### Determination of the strain along [100] under uniaxial stress that gives PdPtF8 (C2) a specified uniaxial stress

Calculations with PBE in VASP are used to find the strain along [100] under uniaxial stress at which the uniaxial stress of PdPtF8 (C2) comes to -0.24 GPa, to within 0.02 GPa. Calculations are available only at -1, -0.5, +0.5 and +1 %.

The search begins at +1 %, where the result is 0.20 GPa. The value obtained so far is too high. Since more stretching needs more tensile stress, the next setting is -0.5 %, which gives -0.17 GPa.

A straight line through the two most recent results suggests the target near -0.78 %. The closest available setting is at -1 %, and there the value is -0.25 GPa. The run at -1 %, giving -0.25 GPa, satisfies the target. The search is complete after three runs.